### Target volume per atom of AlSb (zinc blende): determination of the share of Sb replaced by N

At which share of Sb replaced by N does the volume per atom of AlSb (zinc blende) reach 14.5 Å³, within 0.9 Å³? Calculations with LDA in CP2K answer this. The choice of setting is restricted to 0, 33.3, 66.7 and 100 %.

The first run, at 0 %, gives 28.4 Å³.

With the first run at an extreme setting giving too high a value, the search can continue on one side only. It continues with 66.7 %, which gives 14.0 Å³. The target 14.5 Å³ is met within the tolerance, which ends the search after two runs.